Matching a target minimum direct gap within crystals of two elements

Task: among 9 crystals of two elements, find one with a minimum direct gap of 2.034 eV, within 0.100 eV. Method: mBJ. Program: VASP 6.6.1. One candidate per run. Before these calculations, the structures had been relaxed with PBEsol. Each candidate's mean atomic mass is already available:

| candidate | structure | mean atomic mass (u) |
|---|---|---|
| MgO | wurtzite | 20.15 |
| RbH | rock salt | 43.24 |
| CdSe | zinc blende | 95.69 |
| ZnO | wurtzite | 40.69 |
| Ga2O3 | R-3 | 37.49 |
| SiGe9 | R3m | 68.18 |
| TiO2 | P6_222 | 26.62 |
| K3Sb | Fm-3m | 59.76 |
| Ge3N4 | I-43d | 39.13 |

The choice uses a trend seen before in crystals of two elements. Crystals of this kind with a higher mean atomic mass mostly have a smaller minimum direct gap.

The search starts with ZnO. Result: 2.587 eV.

Too high. So the next candidate has a higher mean atomic mass. This is RbH, at 43.24 u. Result: 5.472 eV.

The result for RbH moved away from the target. This goes against the rule of thumb. So the mean atomic mass is not all that counts. The search goes on. Since the result is too high, the next candidate has a higher mean atomic mass. I chose CdSe (95.69 u), which gives 1.940 eV.

It matches 2.034 eV within the tolerance. The search ends with this crystal.